### Controlling the band gap of SiGe3O8 (Immm) with the strain along [100] under uniaxial stress: a worked exercise

Our target is a band gap of 4.809 eV for SiGe3O8 (Immm), with a tolerance of 0.020 eV. The quantity to vary is the strain along [100] under uniaxial stress. Calculations are done with PBE0@PBE in GPAW 26.7.0. Before these calculations, all structures had been relaxed with PBE. The calculations are limited to the settings -3.6, -2.4, -1.2 and 0 %.

The first run is at -3.6 %. It gives 4.950 eV.

The first setting lies at the end of the range. Its value is too high. So the search continues on the one side that is left, with -1.2 %. This gives 4.647 eV.

We draw a straight line through the last two results. It meets the target near -2.5 %. We run at -2.4 %, the closest setting, and get 4.797 eV.

That is close enough to 4.809 eV. No further run is needed.